This study searches for the pressure that brings the lattice parameter a of Al2AsP (P3m1) to 3.956 Å, to within 0.002 Å, using PBE calculations in GPAW 26.7.0. Runs can be performed at 0, 0.5, 1, 1.5 and 2 GPa, and at no settings in between.

A first calculation at 1.5 GPa returns 3.942 Å. At this point the result is too low. It is known that pressure usually shortens the lattice parameters. This points the search toward 1 GPa, where the value is 3.950 Å. A straight line through the last two runs reaches the target at about 0.63 GPa. The nearest available setting is 0.5 GPa, which gives 3.959 Å. Both neighbouring settings, 0.5 GPa and 1 GPa, miss the tolerance, although the target of 3.956 Å lies between their results. The search therefore reports 0.5 GPa as the closest, with 3.959 Å. Interpolating linearly between the two results gives an estimate of about 0.67 GPa.